This example searches among 16 sheets that contain selenium. The goal is an in-plane Young's modulus of 77 N/m, within 3 N/m. Each run calculates one candidate with PET-MAD-S 1.6 in UPET 0.3.1.

The table lists the mean nearest-neighbour distance for each candidate. These values come from earlier calculations.

```json
[
  {"candidate": "AlInSeS", "mean nearest-neighbour distance (Å)": 2.489},
  {"candidate": "NbTeSe", "mean nearest-neighbour distance (Å)": 2.673},
  {"candidate": "Al5GaSe6", "mean nearest-neighbour distance (Å)": 2.448},
  {"candidate": "Sc2Te2Se", "mean nearest-neighbour distance (Å)": 2.837},
  {"candidate": "Zr2SeS3", "mean nearest-neighbour distance (Å)": 2.590},
  {"candidate": "WTeSe", "mean nearest-neighbour distance (Å)": 2.600},
  {"candidate": "PtSeS", "mean nearest-neighbour distance (Å)": 2.434},
  {"candidate": "InSe", "mean nearest-neighbour distance (Å)": 2.652},
  {"candidate": "Mo2SeS3", "mean nearest-neighbour distance (Å)": 2.431},
  {"candidate": "GeSnSe4", "mean nearest-neighbour distance (Å)": 2.611},
  {"candidate": "HfSe2", "mean nearest-neighbour distance (Å)": 2.670},
  {"candidate": "AlGa2In3Se3S3", "mean nearest-neighbour distance (Å)": 2.487},
  {"candidate": "ZrSeS", "mean nearest-neighbour distance (Å)": 2.614},
  {"candidate": "AlSe", "mean nearest-neighbour distance (Å)": 2.453},
  {"candidate": "WSeS", "mean nearest-neighbour distance (Å)": 2.455},
  {"candidate": "AlGaSe2", "mean nearest-neighbour distance (Å)": 2.444}
]
```

To choose, we look at earlier results for sheets that contain selenium. There, a lower in-plane Young's modulus mostly goes with a larger mean nearest-neighbour distance. The first candidate is NbTeSe. Its in-plane Young's modulus comes out as 34 N/m. This is too low. So we pick a crystal with a smaller mean nearest-neighbour distance: Al5GaSe6, with 2.448 Å. It gives 75 N/m. This is the crystal sought. We found it after two runs.